In this protocol the thickness of a hydrogen-capped film with (110) faces is varied until the minimum direct gap of SiC (zinc blende), calculated with HSE06@PBE in GPAW, matches 3.5 eV within 0.1 eV. Before these calculations, the crystal structures had been relaxed with r2SCAN. The setup permits computations at 4.6, 6.2, 7.7 and 9.2 Å, and no further settings are included in the series.

The search opens with a run at 9.2 Å, which gives 3.0 eV. The extreme setting used in the first run produced a value that was too low, which leaves only one side of the range open. The run with 6.2 Å follows and gives 3.4 eV. That is close enough to the target, so the search stops at this point, having taken two runs.